**Tuning the c-axis lattice thermal conductivity at 300 K of AlN (wurtzite) by biaxial strain in the (0001) plane**

At which biaxial strain in the (0001) plane does the c-axis lattice thermal conductivity at 300 K of AlN (wurtzite) come to 252.3 W/(m K), to within 4.0 W/(m K)? This question is addressed through PBEsol calculations carried out in GPAW 26.7.0. Only the settings -2, -1, 0, +1 and +2 % are open to calculation in the present work.

The initial run was made at -1 % and produced 316.0 W/(m K). The result lies above the target. Since one run alone does not indicate the direction of change, a further calculation was performed at 0 %. It gave 292.0 W/(m K). A straight line through the last two runs reaches the target at about +1.7 %. The nearest available setting is +2 %, which gave 243.7 W/(m K). Since the target falls between the values obtained at 0 % and +2 %, an intermediate setting, +1 %, was chosen next. The result was 264.8 W/(m K). Between the neighbouring settings +1 % and +2 % the result passes the target of 252.3 W/(m K), yet neither setting lies within the tolerance. The nearest result is that of +2 %, namely 243.7 W/(m K). Interpolating linearly, the target would be reached at roughly +1.6 %.